### Identifying crystals that contain iron with a target maximum instantaneous d-shell moment

Using w2dynamics at the PBEsol+DMFT level, we calculate the maximum instantaneous d-shell moment of 11 crystals that contain iron one at a time until a value of 3.0 μB, within 0.1 μB, is found. All structures had been optimised with PBEsol before the present calculations. The calculations assume a paramagnet at 600 K.

The candidates are listed below together with their maximum lasting d-shell moment, as obtained in earlier calculations.

| candidate | max. lasting moment of a d shell (μB) |
|---|---|
| FeSbO3 (R3c) | 4.71 |
| FePd3 (Cu3Au type) | 2.99 |
| FeNiPd2 (P2/m) | 2.84 |
| FeP (I4/mmm) | 1.06 |
| FeCu3Se2S2 (Cmm2) | 2.24 |
| FeSn (CsCl type) | 0.50 |
| TaFe3 (Cu3Au type) | 0.74 |
| Ti2MnAl2FePd2 (P-4m2) | 0.73 |
| Fe6Si2B (P-62m) | 1.42 |
| Mn2FeNi (P2/m) | 1.46 |
| MnFeCo2Ni (Fmm2) | 1.73 |

Previous results for crystals that contain iron reveal a positive correlation: those with a larger maximum lasting d-shell moment mostly exhibit a larger maximum instantaneous d-shell moment. This informs the order of evaluation. For the first candidate, FeCu3Se2S2, the calculated maximum instantaneous d-shell moment is 2.6 μB. As this falls short of the target, a crystal with a larger maximum lasting d-shell moment is chosen next: FeNiPd2, with 2.84 μB, which gives 3.0 μB. The target is reproduced within the tolerance, and this crystal is accordingly selected.